# Tuning the lattice parameter c of ReMoS4 (P-6m2) by pressure

This section determines, by calculation with PBE+D3(BJ) in VASP 6.6.1, the pressure that gives ReMoS4 (P-6m2) a lattice parameter c of 11.5853 Å to within 0.0200 Å. At settings other than 0, 1, 2 and 4 GPa, no runs could be done.

A first run is made at 1 GPa. It gives 11.8228 Å. The current result is too high, and pressure usually shortens the lattice parameters. This fixes the side on which the next setting is chosen. At 2 GPa the calculation gives 11.7312 Å. By a linear estimate based on the last two runs, the target lies at about 3.6 GPa. The next run is therefore at 4 GPa, with the result 11.5791 Å. The result therefore agrees with the target of 11.5853 Å within the tolerance, and no further run is needed.